**Finding the biaxial strain in the (0001) plane that gives NbWTe2Se2 (P3m1) a set mean nearest-neighbour distance**

rev-vdW-DF2 calculations in VASP are used to find the biaxial strain in the (0001) plane at which NbWTe2Se2 (P3m1) has a mean nearest-neighbour distance of 2.6487 Å, to within 0.0010 Å. Only the settings -1.6, -0.8, 0, +0.8 and +1.6 % are open for runs.

At 0 % the calculation gives 2.6587 Å. The value so far is too high. Since stretching a crystal usually moves its atoms apart, the next setting is −0.8 %, which gives 2.6540 Å. On a straight line through the last two runs, the target falls at about −1.70 %. The run at −1.6 %, closest to that, gives 2.6494 Å. That is near enough to 2.6487 Å, so the search ends after three runs.

The full set of runs follows, in order of execution.

```json
[
  {"strain (%)": 0, "mean nearest-neighbour distance (Å)": 2.6587},
  {"strain (%)": -0.8, "mean nearest-neighbour distance (Å)": 2.6540},
  {"strain (%)": -1.6, "mean nearest-neighbour distance (Å)": 2.6494}
]
```